Which of 11 crystals of space group Pmmm has a transverse speed of sound of 1.57 km/s, within 0.06 km/s? Candidates are calculated one after another with PET-OMat-S in UPET.

Each candidate is listed below together with its known mean atomic mass.

```
candidate    mean atomic mass (u)
CoCuPdPt                      106
GaNi2Cu2Ag3                    80
NbCoNiRu                       78
Mg2Co3Ni3C2                    43
Mn3Co2Ni7                      58
Lu2FeCoC2                      81
MnFeCo2                        57
Mn2HgSn                       107
AlCuRh                         64
NbCoNiIr                      101
LiLaCdP2                       64
```

In choosing among the candidates, use is made of the observation that, for crystals of space group Pmmm, a higher mean atomic mass mostly goes with a lower transverse speed of sound. The search starts with Mg2Co3Ni3C2, for which 3.59 km/s is obtained. The result is too high. Mn2HgSn, whose mean atomic mass is higher at 107 u, follows and gives 1.60 km/s. The search among the crystals ends here, since this one fulfils the condition.